Selection of a crystal with a given minimum direct gap from crystals that contain gallium

Which of 11 crystals that contain gallium has a minimum direct gap of 1.703 eV, within 0.100 eV? The minimum direct gap is calculated with optB88-vdW in CP2K, one candidate at a time. The geometries used here had been relaxed with r2SCAN.

Known values of the mean atomic mass are given for all candidates in the following table.

| candidate | structure | mean atomic mass (u) |
|---|---|---|
| YAlGa2N4 | I-4 | 39 |
| AlGa2N3 | Immm | 35 |
| Al2GaInO6 | R3 | 33 |
| Sc2GaN3 | I4/mmm | 34 |
| GaN | P4_2/mnm | 42 |
| AlGa4As5 | R3m | 68 |
| GaHO2 | Pmn2_1 | 26 |
| Al2GaIn5Te8 | C2 | 107 |
| Al2GaIn3N6 | P3m1 | 46 |
| Al4GaAs5 | Cm | 55 |
| Al2GaAsP2 | P3m1 | 43 |

Earlier results for crystals that contain gallium show that a higher mean atomic mass mostly goes with a smaller minimum direct gap. This is used to guide the choice of candidates.

The first crystal calculated is Al2GaInO6, with a minimum direct gap of 3.446 eV. The value exceeds the target. Next, Al4GaAs5 is chosen for its higher mean atomic mass (55 u), and 1.696 eV is obtained. The target is reached with Al4GaAs5, for which 1.696 eV is obtained, after two runs in total.